This study identifies, by calculation, the biaxial strain in the (100) plane required for the minimum direct gap of BaTi2PbO6 (Pmm2) to equal 2.632 eV within 0.005 eV. All runs use PBE as implemented in GPAW. The settings considered here are limited to -3, -1.5, 0, +1.5 and +3 %.

A first run is performed at 0 % and gives 2.624 eV.
As the result lies below the target and the direction of change is not yet known, a second calculation is carried out at +1.5 %. It gives 2.647 eV.
The search terminates without success. The settings 0 % and +1.5 %, which are neighbours in the available range, bracket 2.632 eV without either meeting the tolerance. Of these, 0 % comes closest, with 2.624 eV, and linear interpolation suggests approximately +0.5 %.